For Pt (fcc), we seek the biaxial strain in the plane normal to [001] at which the volume per atom equals 15.63 Å³ within 0.01 Å³, using PBE calculations in the unnamed code. For reference, the available settings are -0.5, 0, +1.5, +2, +2.5 and +3 %, and no others.

A first run is made at 0 %. The result is 15.67 Å³.

A value that is too high calls for a change of setting, and stretching a crystal usually gives it more volume. The next choice is -0.5 %, with a result of 15.62 Å³.

This falls within the tolerance, so the search is complete.